The band gap of Al2O3 (R-3c) as a function of thickness of a film with (0001) faces

The aim is the thickness of a film with (0001) faces that brings the band gap of Al2O3 (R-3c) to 4.760 eV within 0.010 eV. The calculations use PBE+D3 in GPAW. Structural relaxation had been carried out with PBE before the present calculations. Calculations are available only at 4.4, 8.7, 13.1 and 17.5 Å.

The first run, at 17.5 Å, gives 4.792 eV. The first run sat at the edge of the available settings and exceeded the target. The search therefore moved inward to 13.1 Å, where the result was 4.757 eV. The target of 4.760 eV is thus met within the tolerance, and the search stops here.